The question here is at which biaxial strain in the (001) plane the strain normal to the plane of SrCaCu2O4 (I4/mmm) reaches 0.81 %, within 0.08 %. I answer it with calculations using CHGNet 0.3.0 in the chgnet package. For reference, the settings that can be run are -1, -0.5, +0.5 and +1 %. Values in between cannot be computed directly.

First run: at −0.5 %, the value is 0.41 %. The value so far is too low. Since a crystal that is stretched in a plane usually gets thinner across it, the next run moves to −1 %, which gives 0.79 %. This meets the target of 0.81 % within the tolerance, which ends the search.